The share of P replaced by N at which the volume per atom of Al2AsP (P3m1) reaches 16.0 Å³, within 0.3 Å³, is sought here by calculations with MACE-MPA-0 in MACE. The settings considered here are restricted to 0, 33.3, 66.7 and 100 %.

The search is begun at 66.7 %, where 17.6 Å³ is found. As the value lies above the target and one run alone does not indicate the trend, 33.3 % is tried next, giving 19.7 Å³. A linear estimate from the last two runs places the target near 92 %. The closest setting available is 100 %, and it yields 16.0 Å³. The target is thus reached within the tolerance, and the search was completed after three runs.